# Tuning the volume per atom of SiSnC2 (P-4m2) by strain along [100] under uniaxial stress

This section determines the strain along [100] under uniaxial stress for which the volume per atom of SiSnC2 (P-4m2) is 13.311 Å³ within 0.010 Å³. All runs use PBE in GPAW 26.7.0. Runs are available at -1.6, -0.8, 0, +0.8 and +1.6 % and at no intermediate or further settings.

A first run at 0 % results in 13.179 Å³.

The result so far is too low. Since stretching a crystal usually gives it more volume, the next run used +1.6 %, which gave 13.309 Å³.

This meets the target within the tolerance. The search stops here, with two runs made in total.